Setting the volume per atom of Gd2WSiO8 (I-4) through the pressure

Calculations with PBEsol, carried out in VASP, are used to find the pressure at which Gd2WSiO8 (I-4) has a volume per atom of 11.579 Å³, to within 0.030 Å³. At settings other than 0, 2, 4 and 8 GPa, no runs could be done.

Starting at 0 GPa, one obtains 11.860 Å³. It is known that pressure lowers the volume per atom. With the current value too high, the search therefore moves to 2 GPa, where the result is 11.714 Å³. A straight line through the last two runs reaches the target at about 3.8 GPa. The nearest available setting is 4 GPa, which gives 11.576 Å³. The deviation from the target is now within the tolerance, and the search is concluded.